The task is to find which of 11 crystals of space group R-3 has a band gap of 0.939 eV, within 0.100 eV. The band gap is calculated for one candidate at a time, with vdW-DF-cx in SIESTA 5.4.2.

For each candidate, the volume per atom is known from previous calculations. The table collects these values.

```
candidate,volume per atom (Å³)
LiVO3,9.768
TaPb2BiO6,15.112
LiMo6Se8,20.169
LiW6Se8,20.258
LiPtF6,12.265
AsTe3H,23.899
BaTiO3,14.267
ScCu3Se3,18.430
SbTe3H,26.115
La2ScAlO6,12.000
SrTiO3,13.204
```

Earlier results cover crystals of space group R-3. In them, a smaller band gap usually accompanies a larger volume per atom. That trend guides which candidate comes next. A first calculation for LiVO3 gives 2.603 eV. That is too high. The next candidate has a larger volume per atom. It is BaTiO3, with a volume per atom of 14.267 Å³. It gives 3.522 eV. Against the rule of thumb, BaTiO3 moved the value away from the target. The volume per atom does not settle everything. The search carries on. Since the value is too high, the next candidate should have a larger volume per atom. That is AsTe3H, at 23.899 Å³, and it yields 0.000 eV. The last two results define a straight line. It reaches the target at a volume per atom of roughly 21.331 Å³. LiW6Se8, at 20.258 Å³, is the nearest remaining crystal. It yields 0.000 eV. The result is too low. Next comes ScCu3Se3, with a smaller volume per atom of 18.430 Å³. Its value is 0.955 eV. It matches the target of 0.939 eV. The search stops after five runs.